To identify the biaxial strain in the (0001) plane giving a Poisson's ratio of 0.2638 (tolerance 0.0010) for AlN (wurtzite), we performed PBEsol calculations in Quantum ESPRESSO 7.5 at several settings. Runs are available at -1, 0, +1 and +2 % and at no other settings.

At +2 %, the calculated value is 0.2336. An undershoot at the very first run, which used the outermost setting, leaves a single direction open. Moving one step in that direction, to 0 %, gives 0.2532. From the last two runs, a linear estimate puts the target at approximately -1.1 %. At -1 %, the closest available setting, the value is 0.2634. This lies within the tolerance, and the search ends here.

All runs described above are summarised below, in the order in which they were performed.

<table>
<tr><th>strain (%)</th><th>Poisson's ratio</th></tr>
<tr><td>2</td><td>0.2336</td></tr>
<tr><td>0</td><td>0.2532</td></tr>
<tr><td>-1</td><td>0.2634</td></tr>
</table>